Among 8 crystals that contain germanium, I want one whose density is 4.9 g/cm³, within 0.1 g/cm³. I run PBEsol in VASP, one candidate after another. The mean atomic mass is known in advance for all candidates:

\begin{tabular}{lrr}
\hline
candidate & structure & mean atomic mass (u) \\
\hline
SiGe5 & I-4m2 & 65 \\
Si7Ge & P-42m & 34 \\
SiGe & NiAs type & 50 \\
GeS & zinc blende & 52 \\
Ca3Ge2 & P-6m2 & 53 \\
Si7Ge9 & P1 & 53 \\
GeSnH6 & R-3 & 25 \\
ZrGe2 & P6/mmm & 79 \\
\hline
\end{tabular}

My choice follows earlier results for crystals that contain germanium, in which the density is mostly higher where the mean atomic mass is higher.

1. SiGe comes first. It gives 4.7 g/cm³.
2. Too low a result was obtained, and the next candidate, Ca3Ge2, was picked for its higher mean atomic mass of 53 u. Its result is 3.1 g/cm³.
3. The rule of thumb fails for Ca3Ge2: its result moved away from the target. The mean atomic mass alone is not enough. I continue. Since the value is too low, the next candidate is ZrGe2, whose mean atomic mass is higher (79 u). Result: 7.1 g/cm³.
4. A linear estimate gives a mean atomic mass of about 65 u. Among the remaining candidates, SiGe5 is closest with 65 u. It gives 4.9 g/cm³.

So this is the one, and I stop here.